Mean nearest-neighbour distance of LiNbO3 (R-3c) as a function of biaxial strain in the (11-20) plane

Task: find the biaxial strain in the (11-20) plane at which LiNbO3 (R-3c) has a mean nearest-neighbour distance of 1.965 Å (tolerance 0.001 Å). Method: PBEsol, in VASP. Runs can be made only at -1.5, -1, -0.5 and 0 %.

At 0 %, the first run gives 1.972 Å. Result so far: too high. Known relation: stretching a crystal usually moves its atoms apart. Next setting accordingly: −1 %. Value: 1.957 Å.

The last two runs, joined by a straight line, put the target near −0.47 %. Run at −0.5 %, the closest available: 1.965 Å. The target is 1.965 Å, and this result is within the tolerance. Total: three runs.